This section determines the strain along [110] under uniaxial stress for which GdZn2 (cubic Laves) has a density of 8.160 g/cm³, with a tolerance of 0.005 g/cm³. The calculations were done with UPET 0.3.1 at the PET-OMat-S level. Settings other than -1, 0, +1 and +2 % cannot be run.

The first run, at 0 %, gives 8.122 g/cm³. Stretching a crystal usually lowers its density, and the value so far is too low. The next run accordingly uses −1 % and yields 8.159 g/cm³. The result is within the tolerance, so no further runs are needed. Total: two runs.